**Locating a wanted formation energy among crystals of space group P2**

One candidate at a time, calculations with MACE-MPA-0 in MACE determine the formation energy until one of 14 crystals of space group P2 gives -1.60 eV/atom within 0.10 eV/atom.

For each candidate, the mean nearest-neighbour distance is already known from earlier calculations:

| candidate | mean nearest-neighbour distance (Å) |
|---|---|
| Zr2TiVSi8 | 2.542 |
| La2TaNbO8 | 2.016 |
| Co2NiCu3Ir2 | 2.556 |
| YTaNbInO8 | 1.985 |
| K6BiSbO8 | 2.286 |
| HfTaMoSi6 | 2.572 |
| Zr2TiTaSi8 | 2.582 |
| ZrHfSn2O8 | 2.058 |
| HfTi2GeO8 | 1.939 |
| HfTaNbSi6 | 2.597 |
| GeSnBi2Sb2Te8 | 2.934 |
| LuScTa2O8 | 1.974 |
| TaNbAl2O8 | 1.918 |
| ZrHfNb2O8 | 2.018 |

Among crystals of space group P2, a larger mean nearest-neighbour distance mostly goes with a higher formation energy, according to earlier results. The search uses this to choose candidates.

Starting with ZrHfSn2O8, the search obtains -2.68 eV/atom. The result falls short of the target. The search moves to a larger mean nearest-neighbour distance and takes K6BiSbO8 (2.286 Å), which gives -1.56 eV/atom. This crystal is the one the search looks for, so the search stops here.